# The density of states near the Fermi level across crystals that contain oxygen: finding a match

Which of 10 crystals that contain oxygen has a density of states near the Fermi level of 0.276 states/eV per atom, give or take 0.020 states/eV per atom? To answer this, we calculate the density of states near the Fermi level of one candidate after another, using PBE+D3 in CP2K. All calculations start from structures that were relaxed with PBE+D3(BJ) in a previous step. The mean atomic mass of every candidate is known in advance and is given in the following table.

```
candidate	structure	mean atomic mass (u)
Au2Hg2O5	P-3m1	97.23
InHgO2	P4mm	86.85
Sr2CuI2O2	I4/mmm	74.94
InAuO2	P4mm	85.95
AlAuSeO	R3m	79.73
Cd2Au2O5	P-3m1	77.64
SnO	P4/nmm	67.35
InCuO2	P4mm	52.59
AlCuSeO	R3m	46.37
AlAgSeO	R3m	57.46
```

Earlier results for crystals that contain oxygen show that those with a higher mean atomic mass mostly have a higher density of states near the Fermi level, and we use this to guide the choice of candidates. We begin the search with SnO, obtaining a density of states near the Fermi level of 0.037 states/eV per atom. The result lies below the target. Following the rule of thumb, we pick a crystal whose mean atomic mass is higher, namely InHgO2 (86.85 u), and obtain 0.351 states/eV per atom. A straight line through the last two results puts the target at a mean atomic mass of about 82.19 u. Of the candidates left, AlAuSeO is closest, at 79.73 u. It gives 0.281 states/eV per atom. At 0.281 states/eV per atom, the result for AlAuSeO meets the target of 0.276 states/eV per atom, and the search is complete after three runs.